# Tuning the band gap of GaBP2 (P-4m2) by biaxial strain in the (001) plane

Sought: the biaxial strain in the (001) plane at which GaBP2 (P-4m2) has a band gap of 1.37 eV, within 0.01 eV. Calculated with B3PW91 in PySCF 2.15.1. Geometries come from a prior relaxation with PBEsol. No settings other than -1.5, -1, -0.5 and 0 % are available for runs.

At 0 % the result is 1.53 eV. Run one, at the limit of the range, gave too high a value, which leaves the settings on one side. Of these, -0.5 % is next and yields 1.45 eV.

A linear estimate through the last two results gives about -1.00 %. Nearest available is -1 %: 1.36 eV. With 1.36 eV, the run at -1 % meets the target after three runs.

The table below gives every run in order of execution.

| strain (%) | band gap (eV) |
|---|---|
| 0 | 1.53 |
| -0.5 | 1.45 |
| -1 | 1.36 |